The search covers 13 crystals of space group P4/mmm that contain sulfur for a volume per atom of 25.323 Å³ ± 0.500 Å³. Each candidate is calculated separately with PBEsol in VASP.

The table gives the known mean atomic mass of every candidate.

<table>
<tr><th>candidate</th><th>mean atomic mass (u)</th></tr>
<tr><td>Sn2TeS</td><td>99</td></tr>
<tr><td>LaPbS2</td><td>103</td></tr>
<tr><td>SnPbTeS</td><td>121</td></tr>
<tr><td>Sr2ZrTiS6</td><td>51</td></tr>
<tr><td>SnPbSO2</td><td>78</td></tr>
<tr><td>CaMoSO2</td><td>40</td></tr>
<tr><td>BaMoSO2</td><td>59</td></tr>
<tr><td>InPbS2</td><td>97</td></tr>
<tr><td>SrMoSO2</td><td>50</td></tr>
<tr><td>BaVSO2</td><td>50</td></tr>
<tr><td>ZnHgTeS</td><td>106</td></tr>
<tr><td>Zn4Bi2S</td><td>102</td></tr>
<tr><td>Ca2SO</td><td>32</td></tr>
</table>

Earlier results for crystals of space group P4/mmm that contain sulfur mostly pair a higher mean atomic mass with a larger volume per atom. The next candidate is chosen on that basis.

Candidate one, BaVSO2, yields 14.983 Å³. LaPbS2 follows, chosen for its higher mean atomic mass of 103 u. Result: 25.282 Å³. The target is met within the tolerance, and this crystal ends the search.